To find the strain along [110] under uniaxial stress that brings the density of BN (zinc blende) to 3.45 g/cm³ (within 0.01 g/cm³), I ran a series of PBEsol calculations with VASP 6.6.1. You can't pick an arbitrary value here. Runs are possible only at -2.4, -1.2, 0, +1.2 and +2.4 %.

I started at 0 %, which gives 3.51 g/cm³.

At this point the result is too high. The physics helps here: stretching a crystal usually lowers its density. So +2.4 % is the sensible next step, and it returns 3.45 g/cm³.

The result is within the tolerance around the target, which ends the search after two runs.